### Determination of the pressure at which BeSe (zinc blende) attains a prescribed heat capacity at 300 K

This problem asks for the pressure that brings the heat capacity at 300 K of BeSe (zinc blende) to 18.80 J/(K·mol of atoms), within 0.07 J/(K·mol of atoms). Each run is a PBEsol calculation in VASP. Runs are possible at 0, 4, 8 and 12 GPa, and at no intermediate or other setting.

A first run is made at 0 GPa. It gives 19.77 J/(K·mol of atoms). The first run, at the extreme setting, gave a value that was too high, which leaves only one direction open. The run at 8 GPa comes next and yields 18.80 J/(K·mol of atoms). This is within the tolerance, and the search ends here.